The aim here is to find the strain along [010] under uniaxial stress that gives PbTeO3 (P2_1/m) a mean nearest-neighbour distance of 2.0288 Å, within 0.0005 Å. All runs use SevenNet-0, in SevenNet. The available runs are limited to -2, -1, 0, +1 and +2 %.

The first run, at 0 %, gives 2.0325 Å. The result so far is too high. Since stretching a crystal usually moves its atoms apart, the next setting is -2 %. It gives 2.0288 Å. That is within the tolerance, so no further run is needed.